In search of the right biaxial strain in the (010) plane: the density of SiGe11 (Cm)

Calculations with Tersoff, performed in LAMMPS 22 Jul 2025, are used to locate the biaxial strain in the (010) plane at which SiGe11 (Cm) has a density of 5.108 g/cm³, within 0.008 g/cm³. Within this study, a crystal can be computed at -1, -0.5, 0, +0.5 and +1 % only.

The first run, at -1 %, gives 5.190 g/cm³.

It is well established that stretching a crystal usually lowers its density. As the current result was too high, the setting 0 % was the sensible next choice, and it returned 5.111 g/cm³. The result falls within the tolerance, which concludes the search.